On the strain along [100] under uniaxial stress required for a given volume per atom in La2ScAlO6 (I4/m)

Using MACE and MACE-MPA-0+D3(BJ), a series of runs was performed on La2ScAlO6 (I4/m) to locate the strain along [100] under uniaxial stress at which its volume per atom equals 12.03 Å³ within 0.01 Å³. The available settings are limited to -1, 0, +1 and +2 %.

The first run, at 0 %, gives 11.97 Å³. The result up to this point is too low. Given that stretching a crystal usually gives it more volume, the setting +2 % is taken next, and it gives 12.09 Å³. According to a straight line through the last two values, the target should be met at roughly +1.0 %. The run at +1 %, the nearest setting available, gives 12.03 Å³. This value meets the target within the tolerance, and the search is therefore complete.